We want to know at which biaxial strain in the (001) plane the in-plane stress of Hg2TeS (P-4m2) comes to 0.36 GPa, give or take 0.04 GPa. The calculations were done with MACE-MPA-0 in MACE. I should say that runs are possible at -1, -0.5, +0.5 and +1 % and at nothing in between.

At −1 %, the first calculation gave −0.37 GPa. The value so far is too low. Since more stretching needs more tensile stress, the next setting belongs on the side that corrects this, so I tried +0.5 %, which gives 0.19 GPa. The linear estimate from the two latest runs is about +0.96 %. At +1 %, the nearest setting available, the result was 0.37 GPa. This result is close enough to 0.36 GPa, so no further runs are needed. The search took three runs in total.